Target for AlGa2In3Se6 (single layer): minimum direct gap of 1.45 eV, tolerance 0.03 eV. The setting varied is biaxial strain in its plane. Calculations use PBEsol in the unnamed code. The available settings are 0, +1.2, +2.4 and +4.8 %, and no others can be run.

Starting at 0 %: 1.70 eV. Too high on the first run, which already used an extreme setting. The search can only continue on the opposite side. +1.2 % gives 1.65 eV. The last two runs put the target at about +6.0 % on a straight line. The closest setting, +4.8 %, gives 1.10 eV. A straight line through the last two runs reaches the target near +2.5 %. Nearest available setting +2.4 % gives 1.44 eV. That meets the target of 1.45 eV within tolerance. Search closed after four runs.

Runs so far, in the order they were carried out:

```
strain (%)	minimum direct gap (eV)
0	1.70
1.2	1.65
4.8	1.10
2.4	1.44
```